**Which of the crystals that contain indium has the wanted band gap**

The task is to find, among 10 crystals that contain indium, one with a band gap of 1.283 eV within 0.100 eV. Each candidate is calculated in turn with HSE06 in VASP. The crystal structures were relaxed beforehand with another method, PBEsol.

Already available for every candidate is its mean atomic mass:

| candidate | structure | mean atomic mass (u) |
|---|---|---|
| ScInN2 | Pmmn | 46.95 |
| Co3InN | Pm-3m | 61.13 |
| Al2GaInN4 | R3m | 36.82 |
| In2AsP | Cm | 83.88 |
| Al5InAs6 | P3m1 | 58.27 |
| LaSc2InO6 | R3 | 43.96 |
| GaIn3Cu4O8 | P2/m | 49.77 |
| GaInBi2 | P-4m2 | 150.63 |
| CuInS2 | I-42d | 60.62 |
| AlGaInSb3 | I4mm | 96.13 |

To choose the next candidate, use the trend seen earlier for crystals that contain indium: those with a higher mean atomic mass mostly have a smaller band gap.

The search begins with Al2GaInN4, which gives 2.194 eV. Above the target: a higher mean atomic mass is needed, and Al5InAs6, at 58.27 u, gives 1.809 eV. The straight line through the last two points meets the target at a mean atomic mass near 87.58 u. The candidate closest to this is In2AsP (83.88 u): 0.871 eV. A straight line through the last two results puts the target at a mean atomic mass of about 72.63 u. Of the crystals left, Co3InN comes nearest (61.13 u) and gives 0.000 eV. With Co3InN, the result moved away from the target, which the rule of thumb did not predict. Mean atomic mass is not everything, and the search continues. Since the value is too low, the search moves to a lower mean atomic mass. The choice is CuInS2 (60.62 u), which gives 1.220 eV. The search therefore ends here, after five runs, with the crystal that reaches 1.283 eV.